The aim is to locate the biaxial strain in the (0001) plane for which Mo4Se3S5 (P3m1) has a mean nearest-neighbour distance of 2.4390 Å, accurate to 0.0010 Å, and unnamed-code calculations at the PBE+D3(BJ) level serve this purpose. Only the settings -1, 0, +1 and +2 % are accessible to the calculations, which restricts the comparison to these points.

The search begins at +1 %, where the result is 2.4498 Å.

The result so far was too high, and since stretching a crystal usually moves its atoms apart, the next run used 0 %, which gave 2.4429 Å.

Linear estimation from the two most recent results places the target near -0.6 %. The closest setting on offer is -1 %, where the result is 2.4364 Å.

No available setting satisfies the target of 2.4390 Å. The results for the adjacent settings -1 % and 0 % lie on either side of it without coming within the tolerance, and the nearer of them, -1 %, gives 2.4364 Å. Interpolating linearly between the two suggests that the target would be reached at about -0.6 %.